The task is to find, among 11 crystals that contain sulfur, a crystal with a band gap of 1.71 eV, to within 0.10 eV. Each candidate is calculated separately with mBJ in VASP 6.6.1. These calculations start from structures relaxed with PBEsol. Below, the candidates are listed with their known mean atomic mass.

```
candidate   structure  mean atomic mass (u)
Zn2HgSe2S       I-4m2                 86.89
Hg4TeSeS2          Pm                134.13
Fe2TeSeS2          Pm                 63.73
Cd4TeSeS2        P3m1                 90.04
KBiS2            R-3m                 78.05
Rb2S             Pnma                 67.67
MgZn2SeS2        P3m1                 49.69
Hg2SeS          P-4m2                128.05
Zn6TeSe3S2         C2                 68.41
Zn2SeS             Cm                 60.45
SnSO            P2_13                 55.59
```

The search is guided by earlier results for crystals that contain sulfur: where the mean atomic mass is higher, the band gap is mostly smaller.

We start with Rb2S and obtain a band gap of 4.34 eV. This is too high, so the next candidate has a higher mean atomic mass: Hg2SeS, with 128.05 u. It gives 0.31 eV. This is too low, so the next candidate has a lower mean atomic mass: Cd4TeSeS2, with 90.04 u. It gives 1.18 eV. A straight line through the last two results puts the target at a mean atomic mass of about 66.88 u. Of those left, Zn6TeSe3S2 comes nearest (68.41 u), and it gives 2.77 eV. Drawing a straight line through the last two results gives a mean atomic mass of about 82.83 u for the target. Next, then, is Zn2HgSe2S (86.89 u), with 1.65 eV. The search ends with this crystal, which meets the target after five runs.